Which of 11 crystals that contain copper has a band gap of 1.57 eV, within 0.07 eV? This is answered by calculating the band gap of one candidate at a time, with LDA in SIESTA. All crystal structures in this set come from an earlier relaxation with HSE06. For every candidate, the mean atomic mass is already known. It is given in the following table.

| candidate | structure | mean atomic mass (u) |
|---|---|---|
| Cu2HgGeS4 | I-42m | 66.07 |
| AlCu2BS4 | I-4 | 36.64 |
| YCuO2 | R-3m | 46.11 |
| GaCd2CuS4 | I-42m | 60.79 |
| YCu3Bi2O6 | C2/m | 66.12 |
| Ga6Cu2AsP3Te4 | Fmm2 | 76.48 |
| CuSbS2 | Pnma | 62.36 |
| ZnGa2CdCu2S6 | P1 | 53.06 |
| SrCu2SiS4 | I-42m | 46.38 |
| CdCu2SiTe4 | I-42m | 97.25 |
| Ga3CuAs2Te2 | P-4m2 | 84.72 |

Within crystals that contain copper, previous results show an opposite trend between the two properties: as the mean atomic mass increases, the band gap mostly decreases. The next candidate is chosen with this in mind.

For the first candidate, GaCd2CuS4, the calculation gives 0.69 eV. Too low, so the next choice is YCuO2, whose mean atomic mass is lower (46.11 u). The result is 2.66 eV. A linear estimate from the last two results places the target near a mean atomic mass of 54.23 u. The closest remaining candidate is ZnGa2CdCu2S6, at 53.06 u. It gives 0.51 eV. By a linear estimate from the last two results, the target corresponds to a mean atomic mass near 49.63 u. The closest remaining candidate is SrCu2SiS4 (46.38 u), which yields 1.53 eV. This is the crystal that was looked for, found after four runs.